### Identification of a crystal with a specified work function among films with (010) faces that contain silicon

The following question is considered: which of 16 films with (010) faces that contain silicon has a work function of 2.85 eV, within 0.05 eV? The work function is obtained with PBE in VASP 6.6.1, one candidate after another. Earlier calculations provide the mean nearest-neighbour distance for every candidate. These values are collected in the following table.

```
candidate       crystal structure                     film  mean nearest-neighbour distance (Å)
NiPdSiGe(010)              Pmn2_1                   17.2 Å                               2.3870
W3Si5Ge(010)                 Fmm2                   20.7 Å                               2.5744
Si5SnC2(010)                   Cm                    5.4 Å                               2.0191
Co2Si(010)                   Pnma                    5.6 Å                               2.3112
TiPtSi2(010)               Pmc2_1                    9.4 Å                               2.4214
NiIrSi2(010)               Pmn2_1                   10.5 Å                               2.3438
TaNbSi2(010)                 Amm2                    9.8 Å                               2.6027
Si2C(010)                    C2/m                    8.1 Å                               1.7586
CoNiSi2(010)               Pmc2_1                   11.7 Å                               2.2569
YbZrSi2(010)                 Amm2                    8.2 Å                               2.6365
NiSi(010)                    Pnma                    8.5 Å                               2.2679
ZrTiSi4(010)                 Amm2                    7.2 Å                               2.5005
TiVSi4(010)                  Amm2                    5.2 Å                               2.4762
La2CdSi(010)                 Amm2                    9.1 Å                               2.9077
PtIrSi2(010)               P2_1/m                    3.6 Å                               2.3675
BeAlNi3Si(010)                  –  12 Å, Si at the surface                               2.3352
```

In earlier results for films with (010) faces that contain silicon, the work function mostly falls as the mean nearest-neighbour distance rises, a larger mean nearest-neighbour distance going with a smaller work function. This trend guides the selection.

The search begins with TiPtSi2(010), and its work function is found to be 4.76 eV. To lower the result, a crystal with a larger mean nearest-neighbour distance is required, and La2CdSi(010), with 2.9077 Å, is selected. It gives 2.88 eV. The target of 2.85 eV is met within the tolerance, and the search among the crystals ends here.